### Choice of share of In replaced by Al for a target formation energy in Ga2In6Te3Se5 (Pm)

The task in this entry is to find the share of In replaced by Al at which the formation energy of Ga2In6Te3Se5 (Pm) comes to -0.410 eV/atom, with a tolerance of 0.003 eV/atom. I use MACE-MPA-0+D3(BJ) in MACE. For this question I am restricted to runs at 0, 16.7, 66.7, 83.3 and 100 %.

The first run, at 83.3 %, gives -0.489 eV/atom. The value is below the target. A single run does not tell me the direction, so I try 16.7 % next and get -0.420 eV/atom. A straight line through the last two runs reaches the target at about 7 %. The nearest setting available is 0 %, which gives -0.412 eV/atom. This is within the tolerance, so I stop here.